Sifting through crystals that contain silicon for a given band gap

Which of 10 crystals that contain silicon has a band gap of 2.2 eV, within 0.2 eV? Calculations with PBE+D3 in VASP, one candidate at a time, can find out. Structural relaxation was done beforehand, with PBEsol.

The mean atomic mass of every candidate is already known and is listed below.

| candidate | structure | mean atomic mass (u) |
|---|---|---|
| SiC | wurtzite | 20.0 |
| SiC | P6_3mc | 20.0 |
| SiGe7 | C2/m | 67.1 |
| Si5Ge2C3 | R3m | 32.2 |
| Si3N4 | P31c | 20.0 |
| Si2Pb3C3 | Pm | 89.2 |
| Si2GeC | P3m1 | 35.2 |
| Na3AlSiSe | Ima2 | 33.8 |
| Si3N4 | P6_3/m | 20.0 |
| Si9Pb | C2 | 46.0 |

Previous results offer a hint for crystals that contain silicon: where the mean atomic mass is higher, the band gap is mostly smaller. The search starts with Si9Pb, which gives 0.0 eV. Below the target, then. Next in line is SiC (P6_3mc), chosen for its lower mean atomic mass of 20.0 u, and it gives 2.2 eV. This is the crystal the search was looking for, found after two runs.